Using PBEsol in the unnamed code, we looked for the biaxial strain in the (001) plane at which the maximum zone-centre phonon frequency without LO shift of Ni3O4 (Fd-3m) comes to 631.31 cm⁻¹, allowing a deviation of 1.00 cm⁻¹. Calculations are available only at 0, +1, +2 and +3 %, so the answer is limited to these settings.

At 0 %, the starting point, the result is 649.95 cm⁻¹. With the first run at an extreme setting giving too high a value, there was only one way to go, and +1 % was run next, giving 641.21 cm⁻¹.

A straight line through the last two runs reaches the target at about +2.1 %. The nearest available setting is +2 %, which gives 631.62 cm⁻¹. With 631.62 cm⁻¹ at +2 %, the target of 631.31 cm⁻¹ is met, and the search ends after three runs.